The aim is to find the strain along [100] under uniaxial stress at which Cs2Pt3Se2S2 (Fmm2) has a transverse strain of −0.5 %, within 0.1 %. The runs use PBEsol in the unnamed code. Calculations are available only at -3, -1.5, +1.5 and +3 %.

The search starts at −1.5 %. This gives 0.6 %. The last result was too high. In general, a crystal that is stretched in one direction usually shrinks across it. This led to +1.5 % as the next setting, with a result of −0.5 %. The result lies within the tolerance. No further runs were needed.